The question is at which biaxial strain in the (010) plane the volume per atom of ZrHf2TiO8 (Cmmm) equals 12.17 Å³, to within 0.04 Å³. It is answered by PBEsol calculations carried out in VASP 6.6.1. Runs are available only at the following settings: -2.4, -1.2, 0, +1.2 and +2.4 %.

The initial calculation at 0 % yields 11.92 Å³.

The current result is too low. It is known that stretching a crystal usually gives it more volume. Accordingly, +1.2 % is chosen next. Result: 12.15 Å³.

This value lies within the tolerance around the target of 12.17 Å³, so the search stops here.